**Finding the biaxial strain in the (001) plane that gives ZrHf3O8 (P1) the band gap we want**

At what biaxial strain in the (001) plane does the band gap of ZrHf3O8 (P1) reach 6.80 eV, to within 0.01 eV? In this example we answer that question with PBE0@PBE calculations in GPAW 26.7.0. The crystal structures used here had already been relaxed with PBEsol, which is a different method. We are limited to a fixed set of settings here, namely 0, +0.5, +1 and +1.5 %, so no other values can be chosen.

Starting at 0 %, we obtain 6.83 eV. Our first run sat at one end of the range of settings, and the value it gave was too high. The only way forward is towards the other end, so we try +0.5 % next and obtain 6.80 eV. This is within the tolerance, so the search ends here.